Adjusting the strain along [010] under uniaxial stress to set the uniaxial stress of WMoC2 (Pmm2)

Using SevenNet-0 in SevenNet, we seek the strain along [010] under uniaxial stress for which the uniaxial stress of WMoC2 (Pmm2) comes to -5.3 GPa, allowing a tolerance of 0.5 GPa. Only the settings -1.6, -0.8, +0.8 and +1.6 % were available for the calculations, and any answer must be drawn from them.

At +0.8 %, the initial run gives 2.5 GPa. The value so far was too high. Because more stretching needs more tensile stress, the next run used -0.8 %, which gave -2.6 GPa. The straight line through the two latest points crosses the target at about -1.65 %, and the nearest available setting, -1.6 %, yields -5.4 GPa. This lies within the tolerance, so the search ends here.